**Finding the pressure that gives MgZnCd2S4 (Pmmm) its wanted density**

For MgZnCd2S4 (Pmmm), we search for the pressure that yields a density of 5.12 g/cm³ within 0.02 g/cm³, running PBE calculations in the unnamed plane-wave code. Only the settings 0, 3, 6 and 9 GPa enter the calculations, so the answer must come from among them.

The search starts at 3 GPa, where the result is 4.97 g/cm³.

The search now has a value that is too low. Because pressure raises the density, it turns to 9 GPa, and this run produces 5.27 g/cm³.

Drawing a straight line through the two latest results puts the target near 6.0 GPa. At 6 GPa, the closest setting on offer, the result is 5.13 g/cm³.

The value now falls within the tolerance, which ends the search after three runs.